The question to be answered is which of 9 crystals of four elements has a refractive index of 2.35, within 0.04. The refractive index is calculated for one candidate at a time with PBEsol in VASP.

Earlier calculations provide the band gap for every candidate, as given in the following table.

```
candidate   structure  band gap (eV)
CdMoSiO6         P312           1.80
ZnGa4CdO8       F-43m           1.98
MgTiAl2O6         R-3           3.20
ZnAlInSe4         I-4           1.45
Rb2CdSe2O6       R-3m           3.79
CaMg2AsP         P3m1           1.21
MgHfB2O6          R-3           4.93
Cs2AgBiBr6      Fm-3m           1.10
CsKSnF6          P3m1           5.38
```

The selection is guided by earlier results for crystals of four elements, in which a larger band gap mostly accompanies a lower refractive index. The first candidate is MgHfB2O6, and its refractive index is found to be 1.87. A value below the target calls for a crystal with a smaller band gap. The choice falls on MgTiAl2O6 (3.20 eV), which yields 2.08. As the result is too low, ZnGa4CdO8 is taken next, its band gap of 1.98 eV being smaller. The calculation gives 2.09. This is too low, so a crystal with a smaller band gap is taken next: Cs2AgBiBr6, whose band gap is 1.10 eV. It gives 2.34. This result is within the tolerance of the target, so the search among the crystals is complete.